Finding the pressure that gives VWN2 (Pmm2) a set volume per atom

UPET calculations with PET-MAD-S 1.6 guide the search. The target is a volume per atom of 9.336 Å³ for VWN2 (Pmm2), within 0.010 Å³. We vary the pressure. Only a fixed set of settings is available: 0, 2.5, 5 and 10 GPa.

We start at 5 GPa. The result is 9.262 Å³. Physics points the way here: pressure lowers the volume per atom. With the value too low, we pick 0 GPa. The result is 9.406 Å³. We draw a straight line through the last two results. It hits the target near 2.4 GPa. We run at 2.5 GPa, the closest setting, and get 9.333 Å³. That is close enough to 9.336 Å³, and we stop here after three runs.